Which of 13 crystals of space group Pmm2 reaches a maximum zone-centre phonon frequency without LO shift of 2127.3 cm⁻¹, within 20.0 cm⁻¹? PET-OMat-S calculations in UPET test one candidate at a time. The mean atomic mass of each candidate is already known:

| candidate | mean atomic mass (u) |
|---|---|
| MoGeSnC | 74.8 |
| MoTeO6 | 39.9 |
| Ca2NbFeO6 | 32.5 |
| AlGa3P3N | 42.9 |
| Sr2Mn2SiGe | 64.3 |
| Al4Ni2IrRu | 64.8 |
| NiIrRu2 | 113.3 |
| Si3Sn4Pb | 95.8 |
| ZrNiSi2 | 51.5 |
| HfTiMo2Si4 | 66.3 |
| Ni3Cu3Sn2 | 75.5 |
| In6AsP5 | 76.6 |
| Li2AsH2Cl | 21.0 |

Among crystals of space group Pmm2, those whose mean atomic mass is higher have mostly shown a lower maximum zone-centre phonon frequency without LO shift in earlier results. The search uses this as a guide.

The first candidate, MoTeO6, gives 847.6 cm⁻¹. To go up, the next choice is Li2AsH2Cl, whose mean atomic mass of 21.0 u is lower. It gives 2138.9 cm⁻¹. With this result the search has found its crystal, after two runs.